# Finding the thickness of a film with (10-10) faces at which Al3Pt2 (P-3m1) reaches a target mean nearest-neighbour distance

The exercise asked at which thickness of a film with (10-10) faces the mean nearest-neighbour distance of Al3Pt2 (P-3m1) reached 2.480 Å, within 0.002 Å. Calculations with PBEsol in Quantum ESPRESSO 7.5 were used to answer it. The available settings were 3.6, 7.3, 10.9 and 14.6 Å, and no calculations were made between or beyond them.

The first run, at 14.6 Å, gave 2.490 Å. With the first run at the end of the available range and its result too high, every remaining candidate lay on one side. We took 10.9 Å next and obtained 2.481 Å. With the result inside the tolerance around the target of 2.480 Å, the search finished after two runs.